Search for a specified formation energy among crystals that contain beryllium

This memo describes a search among 9 crystals that contain beryllium for one with a formation energy of -0.4869 eV/atom, within 0.0200 eV/atom. Candidates are calculated one by one with BEEF-vdW in VASP 6.6.1.

Earlier calculations provide the volume per atom for each candidate. These values are given in the following table.

```
candidate          volume per atom (Å³)
NaBeSb (P6_3/mmc)                23.591
BeS (P4_2/mnm)                   15.229
ZnBeGe2N4 (I-4)                  10.627
NaBeBi (P6_3/mmc)                25.533
NaBeP (P6_3/mmc)                 17.226
MgBeGe2As4 (I-4)                 23.185
MgBePb2As4 (I-4)                 27.408
NaBeAs (P6_3/mmc)                19.156
MgBeSi2As4 (I-4)                 21.850
```

Among crystals that contain beryllium, a larger volume per atom has in earlier results mostly gone with a higher formation energy. The choice of candidates is guided accordingly.

For MgBeSi2As4, the first candidate, the calculated formation energy is -0.2016 eV/atom. Since the result exceeds the target, the next candidate should have a smaller volume per atom. This is NaBeP (17.226 Å³), which gives -0.4750 eV/atom. The crystal sought has thus been found after two runs.